## Target in-plane stress for BaAsF (Cmcm) and the biaxial strain in the (001) plane that gets there

Runs with r2SCAN in the unnamed code are used to pin down the biaxial strain in the (001) plane at which the in-plane stress of BaAsF (Cmcm) equals -1.027 GPa, to within 0.200 GPa. Runs can only be done at -2, -1, +1 and +2 %. Nothing in between is available.

At +1 % the calculation returns 0.991 GPa.

Current result too high. Physically, more stretching needs more tensile stress. That points towards -2 %, which returns -2.283 GPa.

The last two runs, joined by a straight line, point to roughly -0.8 %. Running at -1 %, the nearest available, gives -1.102 GPa.

That meets the target: -1 %, with -1.102 GPa, after three runs in all.